At which share of In replaced by Al does the volume per atom of GaInSbAs (P2) come to 26.14 Å³, within 0.20 Å³? This is determined here by calculations with PBEsol, carried out in GPAW. Only the settings 0, 33.3, 66.7 and 100 % were available for the runs.

The first run, at 0 %, gives 28.34 Å³. The opening run sat at one end of the available settings, and the value it produced was too high. The remaining candidates all lie on one side, so 66.7 % comes next. Its result is 26.61 Å³. According to a straight line through the previous two runs, the target lies at about 85 %. At 100 %, the setting closest to this, the calculation gives 25.82 Å³. Both neighbouring settings, 66.7 % and 100 %, miss the tolerance, although the target of 26.14 Å³ lies between their results. The search therefore reports 100 % as the closest, with 25.82 Å³. Interpolating linearly between the two results gives an estimate of about 87 %.